Here I looked for the biaxial strain in the (11-20) plane that gives Zn (hcp) a density of 7.72 g/cm³, allowing a deviation of 0.01 g/cm³. All runs used PBEsol in GPAW. One thing to be aware of is that the setting cannot be varied freely. Runs are possible at 0, +0.75, +1.5 and +2.25 % and at no other values.

The first run, at +2.25 %, gives 7.45 g/cm³.

The current result is too low, and stretching a crystal usually lowers its density. Putting those two together, the next setting to try was +0.75 %. It gave 7.63 g/cm³.

Drawing a straight line through the last two results puts the target at roughly 0.00 %. The closest setting I could use is 0 %, and it gives 7.72 g/cm³.

That is within the tolerance, so the search stops here.